Among 9 crystals of four elements, I looked for one with a refractive index of 2.413, within 0.050. I calculated the refractive index with PBE in ABINIT, one candidate at a time. For reference, this table shows the band gap of each candidate from earlier calculations.

<table>
<tr><th>candidate</th><th>band gap (eV)</th></tr>
<tr><td>CsKICl (R3m)</td><td>3.8</td></tr>
<tr><td>ScAlGaN3 (Imm2)</td><td>1.7</td></tr>
<tr><td>YScInN3 (P3m1)</td><td>1.2</td></tr>
<tr><td>CdHClO (P6_3mc)</td><td>2.5</td></tr>
<tr><td>CsRbICl (P4mm)</td><td>4.1</td></tr>
<tr><td>ScAl2GaN4 (Cm)</td><td>2.9</td></tr>
<tr><td>ScAl2GaN4 (Pm)</td><td>3.1</td></tr>
<tr><td>NaLiBrCl (R3m)</td><td>4.5</td></tr>
<tr><td>MgZn2SeS2 (P3m1)</td><td>1.6</td></tr>
</table>

Among crystals of four elements, the earlier calculations mostly pair a larger band gap with a lower refractive index. I applied this rule only to crystals of four elements when choosing the next candidate.

The search began with CdHClO, which gave a refractive index of 1.868. That is too low, so I moved to a crystal with a smaller band gap: MgZn2SeS2, at 1.6 eV. It gave 2.387. That matches the target of 2.413 within the tolerance, which makes this crystal the one sought. The search took two runs.